For Cu3Au (Cu3Au type), the mean nearest-neighbour distance is to be brought to 2.6339 Å within 0.0010 Å by choosing the biaxial strain in the (001) plane. Runs use EAM in LAMMPS 22 Jul 2025. Calculations are limited to 0, +1.2, +2.4 and +3.6 %.

First run at 0 %: the result is 2.6411 Å.

+2.4 % comes next and gives 2.6263 Å. The opening run, made at the end of the range, came out too high, which left only one direction to search.

On a linear estimate the target lies at about +1.2 %. The nearest setting that can be used is +1.2 %. It gives 2.6336 Å.

That meets the target of 2.6339 Å within the tolerance, so no further runs are needed.